# Finding the pressure that gives GaAlAs2 (P3m1) a chosen density

The target is a density of 4.62 g/cm³ for GaAlAs2 (P3m1), with a tolerance of 0.01 g/cm³. Runs with GFN1-xTB in tblite 0.8.0 are made at different values of the pressure until it is met. The accessible settings are limited to 0, 0.5, 1, 1.5 and 2 GPa.

The first setting tried is 0 GPa. It gives 4.49 g/cm³. Because pressure raises the density, the search can respond to a value that is too low in a definite way. It continues with 0.5 GPa. That run gives 4.52 g/cm³.

Fitting a straight line through the last two runs suggests about 2.17 GPa. At 2 GPa, the nearest available setting, the value is 4.62 g/cm³. This lies within the tolerance of the target, and the search ends.

All runs discussed so far are collected in the following table, in the order of their execution.

| pressure (GPa) | density (g/cm³) |
|---|---|
| 0 | 4.49 |
| 0.5 | 4.52 |
| 2 | 4.62 |